The task is to determine the biaxial strain in the (0001) plane that brings the minimum direct gap of Se (P3_121) to 0.75 eV ± 0.03 eV, by calculations with PBE+D3(BJ) in GPAW. Calculations are available only at -2.4, -1.2, 0, +1.2 and +2.4 %.

The first run, at +1.2 %, gives 0.61 eV. This is too low, and one run does not show which direction to take. A second run at 0 % gives 0.48 eV. By a linear estimate from the two most recent runs, the target lies at about +2.5 %. At +2.4 %, the nearest available setting, the result is 0.73 eV. This meets the tolerance. The search is complete.